Finding the share of Ti replaced by Zr that gives Ti2CN (R-3m) a target lattice parameter a

At which share of Ti replaced by Zr does the lattice parameter a of Ti2CN (R-3m) come to 3.0023 Å, within 0.0020 Å? To answer this, GFN1-xTB calculations are run in tblite 0.8.0 at several settings. The set of settings for which runs can be carried out is fixed to 0, 7.14, 12.5 and 25 %.

Starting at 25 %, the calculation returns 3.0774 Å.

Because the first run was made at an extreme setting and came out too high, every remaining choice lies on one side of it. The workflow therefore moves to 7.14 %, and this run returns 3.0026 Å.

That is close enough to the target of 3.0023 Å, and the search stops after two runs.